We look for the strain along [001] under uniaxial stress at which the uniaxial stress of Mg3N2O8 (P2_1/c) reaches −1.49 GPa, within 0.20 GPa, using PET-OMAD-S in UPET 0.3.1. Runs can only be done at -2, -1, +1 and +2 %.

Starting at −2 %, the calculation yields −2.10 GPa.
It is known that more stretching needs more tensile stress. As the current value is too low, the search moves to −1 % and obtains −1.05 GPa.
The search ends without a match. Between the neighbouring settings −2 % and −1 % the results bracket −1.49 GPa, but both miss the tolerance. −1 % comes closest at −1.05 GPa. Interpolating linearly, the target would be reached at about −1.4 %.